### A target band gap among crystals that contain germanium

The question is which of 14 crystals that contain germanium has a band gap of 0.87 eV, within 0.20 eV. I calculated the band gap with AM05 in ABINIT 10.8.3, one candidate at a time. Before these calculations, the structures had been relaxed with PBEsol, which is another method.

The mean atomic mass is already known for every candidate:

```
candidate    structure  mean atomic mass (u)
Si3GeSn2N8          Pm                  36.2
Si3GeO8           C2/m                  23.7
Si4GeC5          I-4m2                  24.5
GeBi2S4          I-4m2                  88.4
GePb             I-4m2                 139.9
HfSi3GeSnN8         Pm                  40.4
GeSnO4            Cmmm                  42.6
GeC           wurtzite                  42.3
GeO2            P3_121                  34.9
Si3Ge            P-4m2                  39.2
Zr2SiGeO8          I-4                  34.3
Mg4SiGeO8        F-43m                  23.3
Ge4SnTe5            Cm                 104.7
ZrHfSiGeO8         I-4                  41.5
```

For crystals that contain germanium, earlier results suggest that those with a higher mean atomic mass mostly have a smaller band gap. That helps narrow down which candidate to try.

1. Si3GeSn2N8 comes first, at 1.96 eV.
2. That's above the target. Next is GeSnO4, whose mean atomic mass is higher at 42.6 u, and it gives 0.93 eV.

It's within the tolerance, so this is the one. Total: two runs.